Screening crystals that contain gallium by Young's modulus

The task was to find, among 12 crystals that contain gallium, one whose Young's modulus was 113 GPa within 10 GPa. Candidates were calculated one at a time with PET-OMAD-S+D3(BJ) in UPET.

Earlier calculations had given the mean nearest-neighbour distance for every candidate, as listed below.

```
candidate          mean nearest-neighbour distance (Å)
GaIn2Sb2As (Imm2)                               2.5772
GaBAsN (P-6m2)                                  1.8911
Ga4InP5 (I-4m2)                                 2.3560
AlGaB2P4 (P-42m)                                2.0863
Al4GaP5 (Imm2)                                  2.3443
YSc5GaN7 (Cm)                                   2.1781
AlGaInP3 (Cm)                                   2.3658
AlGaInP3 (P3m1)                                 2.3657
Al2GaIn3Sb6 (Cm)                                2.6681
ScAl2GaN4 (R-3m)                                2.0651
GaAlSb2 (P-4m2)                                 2.6234
AlGaInSbAs2 (C2)                                2.5059
```

Among crystals that contain gallium, earlier results had shown that the Young's modulus was mostly lower where the mean nearest-neighbour distance was larger. We used this to pick candidates.

The search began with AlGaInP3 (Cm), at 97 GPa. Since the result was too low, we chose Al4GaP5, with a smaller mean nearest-neighbour distance of 2.3443 Å. It gave 110 GPa. With this result the crystal was identified, and the search was complete.